Find the biaxial strain in the (0001) plane for which the mean nearest-neighbour distance of Bi4Te3S3 (R3m) equals 2.949 Å, within 0.001 Å. The calculations use PBE+D3(BJ) and run in VASP. A calculation is possible at -0.5, 0, +0.5 and +1 %, but at no other setting.

Start with 0 %. The calculation returns 2.953 Å. We have a value that is too high. It is known that stretching a crystal usually moves its atoms apart. This points to −0.5 % as the next setting. That run gives 2.949 Å. That is within the tolerance, and no further run is needed.